## Screening of crystals that contain copper by shortest interatomic distance

Which of 9 crystals that contain copper has a shortest interatomic distance of 2.564 Å, within 0.010 Å? The shortest interatomic distance is calculated with PBEsol in the unnamed code, one candidate at a time. Each candidate's mean atomic mass is known beforehand and is given here.

| candidate | structure | mean atomic mass (u) |
|---|---|---|
| Cu3Pt | Cu3Au type | 96 |
| CuCl | wurtzite | 49 |
| Cu3Sn | Pmmn | 77 |
| Ga2Cu | P4/mmm | 68 |
| CuPd | CsCl type | 85 |
| ZnCu | CsCl type | 64 |
| Al2Cu | Fm-3m | 39 |
| CuBiTeO | P4/nmm | 104 |
| Cu2ZnSnS4 | I-4 | 55 |

The choice is guided by earlier results for crystals that contain copper, in which a higher mean atomic mass mostly coincides with a larger shortest interatomic distance.

A first calculation for Ga2Cu gives 2.485 Å.

This lies below the target. With its higher mean atomic mass of 85 u, CuPd is calculated next and gives 2.565 Å.

With a result inside the tolerance, this is the crystal sought, found after two runs.